This search looks for the pressure that brings the mean nearest-neighbour distance of SiGe3 (P-4m2) to 2.3692 Å, with a tolerance of 0.0030 Å, using PBEsol calculations run in GPAW. The calculations are restricted to the following settings: 0, 2, 4, 6 and 8 GPa.

Starting at 0 GPa, we obtain 2.4241 Å. With the value too high, the choice of the next setting follows from the fact that pressure usually brings the atoms closer together. Accordingly, 2 GPa is tried next, and it yields 2.4040 Å. Drawing a straight line through the two most recent points gives roughly 5.5 GPa for the target. The closest setting we can use is 6 GPa, and it yields 2.3698 Å. The search is therefore complete after three runs.